## Searching films that contain indium for a chosen band gap

We looked among 9 films that contain indium for one whose band gap came to 1.3 eV, within 0.1 eV, calculating one candidate after another with LDA in CP2K. The table below shows the mean nearest-neighbour distance for every candidate, taken from earlier calculations.

<table>
<tr><th>candidate</th><th>crystal structure</th><th>film</th><th>mean nearest-neighbour distance (Å)</th></tr>
<tr><td>InHg(11-20)</td><td>–</td><td>7 Å, Hg at the surface</td><td>2.945</td></tr>
<tr><td>In2SbP(100)</td><td>–</td><td>12 Å, P at the surface</td><td>2.799</td></tr>
<tr><td>In3Cu2(001)</td><td>–</td><td>11 Å, Cu at the surface</td><td>2.665</td></tr>
<tr><td>Al3In2(001)</td><td>–</td><td>10 Å, In at the surface</td><td>2.797</td></tr>
<tr><td>MgIn(110)</td><td>P4/mmm</td><td>11.6 Å</td><td>3.128</td></tr>
<tr><td>In2SbAs(110)</td><td>I-42d</td><td>13.4 Å</td><td>2.657</td></tr>
<tr><td>GaInSeS(100)</td><td>Pmn2_1</td><td>5.8 Å</td><td>2.360</td></tr>
<tr><td>AlGaInN3(001)</td><td>P2_1</td><td>9.8 Å</td><td>1.886</td></tr>
<tr><td>AlIn2P3(010)</td><td>Cc</td><td>3.5 Å</td><td>2.377</td></tr>
</table>

The choice of candidates drew on a pattern seen earlier in films that contain indium: where the mean nearest-neighbour distance was larger, the band gap was mostly smaller.

The calculation for AlIn2P3(010), the first candidate, gave 2.2 eV. Since the value was above the target, Al3In2(001) was tried next, with a larger mean nearest-neighbour distance of 2.797 Å. The result was 0.0 eV. The last two points, on a straight line, placed the target at a mean nearest-neighbour distance of about 2.549 Å. Among those left, In2SbAs(110) with 2.657 Å came closest. Its result was 0.5 eV. Here the trail went cold. The wanted crystal, going by the results and the rule that had shaped the search, needed a mean nearest-neighbour distance between 2.377 Å and 2.657 Å. Every candidate still waiting to be tried fell outside those bounds. Of all the crystals computed, In2SbAs(110)'s value of 0.5 eV had been the closest.